A search through crystals of space group P-43m for a wanted value of Debye temperature

The task is to find, among 12 crystals of space group P-43m, one whose Debye temperature is 500.04 K to within 10.00 K. Each candidate is calculated in turn with MACE-MPA-0+D3(BJ) in MACE. Before the search, we gather the mean nearest-neighbour distance of each candidate from earlier calculations into a table.

| candidate | mean nearest-neighbour distance (Å) |
|---|---|
| Al4Sb3As | 2.547 |
| Hf3SnO8 | 2.070 |
| NbAu3Se4 | 2.561 |
| In4As3P | 2.602 |
| SiSn3C4 | 2.019 |
| In4PN3 | 2.226 |
| Ti4Ni4SiGe3 | 2.404 |
| Hf3SiO8 | 1.902 |
| Ga3InSb4 | 2.683 |
| NaSrIn3P4 | 2.639 |
| Ti4Ni4Si3Ge | 2.385 |
| Al4AsP3 | 2.372 |

We can be guided by a trend seen before in crystals of space group P-43m: those with a larger mean nearest-neighbour distance mostly have a lower Debye temperature.

A calculation for Hf3SnO8 comes first and yields 328.59 K. This is too low, so we turn to a crystal with a smaller mean nearest-neighbour distance: Hf3SiO8, with 1.902 Å. It gives 490.38 K. This is the crystal we were looking for, so the search ends after two runs.